Mean nearest-neighbour distance of Hf2WMo3N6 (P3m1) as a function of biaxial strain in the (0001) plane

Problem: at which biaxial strain in the (0001) plane does the mean nearest-neighbour distance of Hf2WMo3N6 (P3m1) reach 2.181 Å, within 0.001 Å? Calculations with PET-OMAD-S in UPET answer this. The set of settings for which results can be obtained is limited to -2.25, -1.5, -0.75 and 0 %.

At 0 %, the first run yields 2.183 Å. The current result is too high. It is known that stretching a crystal usually moves its atoms apart. The search therefore moves to -0.75 %, which yields 2.177 Å. No setting meets the tolerance. The target 2.181 Å lies between the results for -0.75 % and 0 %, which are neighbours, but neither result is close enough. The closest is 0 %, with 2.183 Å. A straight line between the two results reaches the target at about -0.25 %.